Which crystal has a work function of 4.529 eV, within 0.030 eV? There are 11 films with (001) faces that contain cobalt to choose from. We calculate the work function for one at a time, with r2SCAN in the unnamed code.

We already know the mean nearest-neighbour distance of every candidate from earlier calculations. The values are as follows.

| candidate | crystal structure | film | mean nearest-neighbour distance (Å) |
|---|---|---|---|
| CoP2(001) | P2_1/c | 10.2 Å | 2.159 |
| Al2CoNi(001) | P2_1 | 9.1 Å | 2.359 |
| Al2Co(001) | I4/mmm | 16.6 Å | 2.470 |
| CoNi2IrSi2Ge2(001) | – | 9 Å, Ir at the surface | 2.321 |
| Co2PtSi6(001) | Immm | 5.8 Å | 2.273 |
| CoNi2PtSi2Ge2(001) | – | 9 Å, Pt at the surface | 2.355 |
| HfCo4Ge6(001) | I-42m | 12.8 Å | 2.340 |
| CoNi2RuSi2Ge2(001) | – | 9 Å, Ru at the surface | 2.347 |
| AlCo(001) | P2_13 | 6.9 Å | 2.293 |
| CoNiSi4(001) | C2/m | 12.9 Å | 2.282 |
| FeCo4Ni4(001) | I4/mmm | 3.5 Å | 2.406 |

Among films with (001) faces that contain cobalt, a larger mean nearest-neighbour distance mostly goes with a smaller work function. This is known from earlier results, and it guides our choice.

Start with Al2Co(001). Its work function is 2.836 eV.

Too low. We move to a smaller mean nearest-neighbour distance and choose Co2PtSi6(001) (2.273 Å). This gives 4.942 eV.

A straight line through the last two results puts the target at a mean nearest-neighbour distance of about 2.312 Å. Of the crystals left, CoNi2IrSi2Ge2(001) comes nearest, with 2.321 Å. It gives 4.671 eV.

By a linear estimate, the target needs a mean nearest-neighbour distance of about 2.346 Å. The nearest crystal left is CoNi2RuSi2Ge2(001), with 2.347 Å. Its value is 4.523 eV.

This is the crystal sought. We found it after four runs.